## Screening crystals that contain selenium for a desired Sommerfeld coefficient

Calculations with PBEsol+DMFT in w2dynamics 1.1.5 on the bands of Quantum ESPRESSO 7.5 are made for one candidate after another, to find which of 8 crystals that contain selenium has a Sommerfeld coefficient of 3.9 mJ/(K²·mol of atoms) within 0.1 mJ/(K²·mol of atoms). Before these calculations, the structures were relaxed with rev-vdW-DF2, which is not the method used here. The calculations assume a paramagnet at 600 K.

Earlier calculations give the quasiparticle mass enhancement of each candidate, listed below.

```
candidate  structure  mass enhancement
CrNi2Se4       P-42m              1.45
HfVSe4         P-3m1              1.89
NbSeS           R-3m              1.11
CrCu2Se4       P-42m              1.11
VSe2       CdI2 type              1.53
NbSe2            R3m              1.16
VSe2             R3m              1.55
VSeS            R-3m              1.45
```

For crystals that contain selenium, previous results indicate that the Sommerfeld coefficient is mostly larger where the quasiparticle mass enhancement is larger. Candidates are chosen accordingly.

The search begins with HfVSe4. Its Sommerfeld coefficient is calculated as 4.6 mJ/(K²·mol of atoms).

As the value is above the target, VSe2 (CdI2 type) is tried next, having a smaller quasiparticle mass enhancement (1.53). It yields 3.2 mJ/(K²·mol of atoms).

As the value is below the target, VSe2 (R3m) is tried next, having a larger quasiparticle mass enhancement (1.55). It yields 3.9 mJ/(K²·mol of atoms).

This matches the target of 3.9 mJ/(K²·mol of atoms) within the tolerance, so the search is complete.